The aim here is to find the biaxial strain in the (0001) plane at which the mean nearest-neighbour distance of ZnSiN2 (R-3m) reaches 1.976 Å within 0.002 Å, using SevenNet-l3i5 calculations in SevenNet. Runs are available at -3, -2, -1 and 0 % and at no other settings, which means the setting in question can only be one of these.

Starting at 0 %, the calculation gives 2.008 Å. It is known that stretching a crystal usually moves its atoms apart. With the current value too high, this pointed the search toward −2 %, and the run there gave 1.986 Å.

From a straight line through the last two runs, the target should be reached at about −2.9 %. The next run is therefore made at −3 %, the nearest setting available, and gives 1.976 Å. Since the value is within the tolerance, the search ends at this run, having used three runs in total.